### Determination of the pressure that gives ZnSe3N (C2/m) a prescribed lattice parameter b

For ZnSe3N (C2/m), the pressure is sought at which the lattice parameter b equals 9.99 Å, within 0.01 Å. Calculations with PBE+D3(BJ), carried out in VASP, provide the answer. Only the settings 0, 1.5, 3 and 4.5 GPa are accessible to calculation.

The first run, at 0 GPa, gives 10.21 Å. At this stage the result is too high. It is known that pressure usually shortens the lattice parameters, and the search therefore moves to 1.5 GPa, where the value is 10.13 Å.

A linear estimate from the last two results places the target near 4.1 GPa. The run is therefore made at 4.5 GPa, the closest setting available, and yields 9.99 Å. It agrees with the target of 9.99 Å within the tolerance, which concludes the search.